The question was at which pressure the volume per atom of AlNi2Ag (F-43m) would come to 12.9 Å³, with a tolerance of 0.1 Å³. Calculations with optB88-vdW in VASP were used to answer it. The available settings were 0, 3, 6 and 12 GPa, and no runs were made at other values.

We started at 0 GPa, which gave 13.2 Å³. Because pressure lowers the volume per atom, a value that was too high pointed towards 6 GPa. The run at 6 GPa gave 12.7 Å³. Drawing a straight line through the last two results gave about 3.6 GPa for the target. The run at 3 GPa, the nearest possible setting, gave 12.9 Å³. With this result inside the tolerance, the search was complete after three runs.